## Target electron affinity for KBrO3 (R3m), varying the thickness of a film with (11-20) faces

Target: an electron affinity of 2.18 eV for KBrO3 (R3m), within 0.01 eV, to be reached by adjusting the thickness of a film with (11-20) faces. Runs use r2SCAN in the unnamed plane-wave code. We can run at 8.9, 11.8, 14.8 and 17.8 Å, nothing in between.

First run at 14.8 Å gives 2.25 eV. The value is above the target. A single run says nothing about direction, so 17.8 Å is tried as well and gives 2.26 eV. The last step went the wrong way, so the next run is at 11.8 Å, on the other side. It gives 2.18 eV. This is within the tolerance, so the search ends.